Suppose we need HfWO5 (Pmn2_1) with a density of 7.327 g/cm³, within 0.020 g/cm³. Which biaxial strain in the (100) plane achieves this? Calculations with r2SCAN in VASP will tell. Calculations are available only at the following settings: -1, 0, +1 and +2 %.

At 0 %, the first result is 7.388 g/cm³.

The value so far is too high. Because stretching a crystal usually lowers its density, the next setting should lie on the side this indicates, so we try +1 %. It gives 7.287 g/cm³.

Since 0 % and +1 % are neighbours and their results straddle 7.327 g/cm³ without either falling within the tolerance, no available setting fits. The best we can do is +1 %, at 7.287 g/cm³. Drawing a straight line between the two results, the target is reached at about +0.6 %.